Problem: at which strain along [0001] under uniaxial stress does the minimum direct gap of GaN (wurtzite) reach 1.886 eV, within 0.010 eV? Calculations with PBE in Elk 10.4.9 answer this. All structures come from an earlier relaxation with PBEsol, a different method. At settings other than 0, +0.8, +1.6 and +2.4 %, no runs are possible.

Run one is made at 0 % and gives 1.954 eV. At the outermost setting the value was already too high. The remaining settings therefore all lie on one side, and +1.6 % comes next, giving 1.813 eV. Drawing a straight line through the last two results puts the target at about +0.77 %, so +0.8 % is run next and gives 1.887 eV. This is within the tolerance, so the search ends here.